Which of 9 crystals that contain aluminium has a minimum direct gap of 5.15 eV, within 0.10 eV? We calculate the minimum direct gap for one candidate at a time, using LAK in VASP. The table below lists the mean nearest-neighbour distance of each candidate. These values come from earlier calculations.

```
candidate    structure  mean nearest-neighbour distance (Å)
AlInP2          Pmn2_1                                 2.42
LaYAl2O6        P4/mmm                                 2.02
Al2InP3           P3m1                                 2.40
ZnAlGaSe4          I-4                                 2.43
Al2InSb3          P3m1                                 2.73
AlBN2              R3m                                 1.65
AlAs              Pa-3                                 2.42
La2LuAlO6       P4/mmm                                 2.12
AlSb       zinc blende                                 2.71
```

The choice was guided by earlier results for crystals that contain aluminium. In that group, those with a larger mean nearest-neighbour distance mostly have a smaller minimum direct gap.

We start with Al2InP3. The result is 2.76 eV. The value is too low, so the next crystal needs a smaller mean nearest-neighbour distance. We try LaYAl2O6 (2.02 Å) and get 4.19 eV. We draw a straight line through the last two results. It meets the target at a mean nearest-neighbour distance of about 1.76 Å. The nearest remaining crystal is AlBN2 (1.65 Å). Its result is 5.09 eV. This result is within the tolerance, so the search is over. This is the crystal we wanted.